Searching crystals of space group Pmmm for a target maximum atomic spin moment

I look for a maximum atomic spin moment of 3.05 μB, within 0.10 μB, among 11 crystals of space group Pmmm. Each candidate is calculated separately with PBEsol in GPAW. Earlier calculations give the mean nearest-neighbour distance of each candidate:

```
candidate  mean nearest-neighbour distance (Å)
ZrCo7Si8                                  2.36
FeCo3                                     2.45
MnHgTe2                                   2.93
FeCoNiPt                                  2.55
FeCoPtRh                                  2.61
Fe2CoPd                                   2.50
ScCrH2                                    1.81
AlCo2Pt                                   2.51
NbVIr2O8                                  1.96
MnNiPdPt                                  2.64
FeCuPt2                                   2.64
```

My choice follows earlier results for crystals of space group Pmmm, in which the maximum atomic spin moment is mostly larger where the mean nearest-neighbour distance is larger. I start with ScCrH2. Its maximum atomic spin moment comes out at 2.17 μB. Below target. The next choice is NbVIr2O8, with a larger mean nearest-neighbour distance of 1.96 Å, giving 0.81 μB. The result for NbVIr2O8 moved away from the target, against the rule of thumb. So the mean nearest-neighbour distance is not all that counts. I continue. To raise the value, the next candidate has a larger mean nearest-neighbour distance. This is FeCoNiPt at 2.55 Å, giving 2.82 μB. A straight line through the last two results puts the target at a mean nearest-neighbour distance of about 2.62 Å. Of those left, FeCoPtRh comes nearest, at 2.61 Å. It gives 2.82 μB. That is below the target. Next is FeCuPt2, with a larger mean nearest-neighbour distance of 2.64 Å. Result: 3.07 μB. This is the crystal I was looking for.